## Finding the strain along [0001] under uniaxial stress that gives Y2InN3 (P-3m1) a chosen density

What strain along [0001] under uniaxial stress brings the density of Y2InN3 (P-3m1) to 6.599 g/cm³? We accept anything within 0.007 g/cm³ and find it with PBE calculations in Quantum ESPRESSO. The list of possible settings is short: -2, -1, 0, +1 and +2 %. Nothing outside that list can be run.

A first run at −1 % gives 6.580 g/cm³. The value so far is too low. We know that stretching a crystal usually lowers its density, so the next setting should be on the side this points to. That is −2 %, and it gives 6.617 g/cm³. We end up with −2 % and −1 %, two neighbouring settings whose results bracket 6.599 g/cm³ without either falling within the tolerance. The closer one is −2 %, at 6.617 g/cm³. A straight line between them crosses the target at about −1.5 %.